Using mBJ in VASP, we go through 13 crystals of space group P3m1 one at a time, looking for an effective electron mass of 0.28 mₑ within 0.01 mₑ. The structures used here had already been relaxed with PBE. From earlier calculations we already know the band gap of each candidate:

| candidate | band gap (eV) |
|---|---|
| MgSnN2 | 0.6 |
| HfSi3C4 | 1.6 |
| ZnPbTeSe | 1.4 |
| ZnHgSe2 | 0.9 |
| AlBAsN | 1.1 |
| Mg2SeS | 4.2 |
| BeCd2SeS2 | 2.1 |
| ZnBeTeSe | 2.0 |
| AlBPN | 2.3 |
| Cd4Hg2Se5S | 0.9 |
| AlGa4InN6 | 2.0 |
| AlGa2SbP2 | 0.5 |
| ZnCdHgSe3 | 1.1 |

Earlier results give a guide for crystals of space group P3m1: when the band gap is larger, the effective electron mass is mostly larger as well. Our first calculation, for AlGa2SbP2, gives 0.14 mₑ. That is too low, so next we take a crystal with a larger band gap: HfSi3C4, whose band gap is 1.6 eV. It gives 0.54 mₑ. Too high, so we move to a smaller band gap and try MgSnN2 (0.6 eV), which gives 0.16 mₑ. Since the result is below the target, we pick ZnPbTeSe, with a larger band gap of 1.4 eV. Result: 0.41 mₑ. Above the target, so we choose ZnHgSe2, whose band gap of 0.9 eV is smaller, and obtain 0.11 mₑ. Too low, so we move to a larger band gap and try AlBAsN (1.1 eV), which gives 0.28 mₑ. That is within the tolerance, so the search is over.